How to find the pressure that gives Te2C (Pbcn) a wanted lattice parameter a

Our question is simple to state: what pressure brings the lattice parameter a of Te2C (Pbcn) to 6.5042 Å, to within 0.0100 Å? Calculations with r2SCAN+D3(BJ) in the unnamed code will tell us. Runs are available at 0, 0.5, 1 and 2 GPa and at no other settings.

A first calculation at 1 GPa yields 6.3166 Å. The value so far is too low. We know that pressure usually shortens the lattice parameters, so the next setting to try is 0 GPa. It gives 6.5097 Å. This lies within the tolerance, so we are done.